A target longitudinal speed of sound among crystals that contain selenium

I have 10 crystals that contain selenium to choose from and want one with a longitudinal speed of sound of 3.91 km/s, within 0.07 km/s. The longitudinal speed of sound is calculated with PBEsol in the unnamed plane-wave code, candidate by candidate.

The mean atomic mass of each candidate is already known and is listed below.

```
candidate    structure  mean atomic mass (u)
Cu3AsSe4         P-43m                    73
In3AgAs2Se2      P-4m2                    95
Cd3SeS2           Imm2                    80
GeSnPb2Se4      P4/mmm                   115
ZnCu2SiSeS3         Cm                    49
RbLaSeO           Pmm2                    80
Pd3PtSe8           R-3                    96
CdSe          wurtzite                    96
Hg6Te3Se2S        P3m1                   148
LiAl3As2Se2      P-4m2                    49
```

I choose the next candidate using a trend from earlier results: in crystals that contain selenium, a higher mean atomic mass mostly comes with a lower longitudinal speed of sound.

I begin the search with ZnCu2SiSeS3 and obtain a longitudinal speed of sound of 5.46 km/s. Too high, so the next candidate should have a higher mean atomic mass. I pick GeSnPb2Se4, with 115 u, which gives 3.72 km/s. That is too low, so I turn to a crystal with a lower mean atomic mass: Pd3PtSe8, whose mean atomic mass is 96 u. It gives 3.97 km/s. This crystal meets the requirement, so no further candidates need to be checked.